### Finding the biaxial strain in the (001) plane that gives Ta (bcc) the basal-plane product of resistivity and mean free path we want

We run the unnamed code with r2SCAN on Ta (bcc) and change the biaxial strain in the (001) plane until the basal-plane product of resistivity and mean free path lands on 4.437 ×10⁻¹⁶ Ω m², within 0.020 ×10⁻¹⁶ Ω m². Here the calculations cover -1.5, -0.75, +0.75 and +1.5 % and no other settings.

We start at -0.75 % and get 4.252 ×10⁻¹⁶ Ω m². We're below the target, but with a single run we can't tell which direction helps. So we run at +1.5 % and get 4.531 ×10⁻¹⁶ Ω m². If we draw a straight line through the last two points, it reaches the target near +0.74 %. We run the closest available setting, +0.75 %, and get 4.433 ×10⁻¹⁶ Ω m². Close enough: the result sits within the tolerance, so the search ends here.